The task: find the share of Na replaced by Rb that gives NaBr (rock salt) a transverse speed of sound of 1.59 km/s, within 0.04 km/s. We use PBEsol in Quantum ESPRESSO 7.5. Only the settings 0, 25, 75 and 100 % are available for a run, and the search stays within them.

A first run at 25 % returns 1.72 km/s.

We need a second point, because the value is too high and one run does not show the way. At 75 % we get 1.50 km/s.

The target of 1.59 km/s lies between the results for 25 % and 75 %, two neighbouring settings, but neither result falls within the tolerance. The closest is 75 %, with 1.50 km/s. A straight line between the two results reaches the target at about 55 %.